I want to find the pressure at which Zr3TiO8 (Amm2) has a lattice parameter b of 7.0845 Å, within 0.0050 Å. For this, I run SevenNet-0 calculations in SevenNet 0.13.0. My calculations are restricted to the settings 0, 4, 8 and 12 GPa, so I cannot evaluate any value in between.

I start at 0 GPa. The result is 7.1578 Å. The last run left the value too high. Given that pressure usually shortens the lattice parameters, the next setting should be 4 GPa. With it I get 7.1213 Å. A straight line through the last two runs reaches the target at about 8.0 GPa. The nearest available setting is 8 GPa, which gives 7.0848 Å. With this the target is met, and I close the search after three runs.

All runs described so far are summarized below in the order in which I carried them out.

```json
[
  {"pressure (GPa)": 0, "b (Å)": 7.1578},
  {"pressure (GPa)": 4, "b (Å)": 7.1213},
  {"pressure (GPa)": 8, "b (Å)": 7.0848}
]
```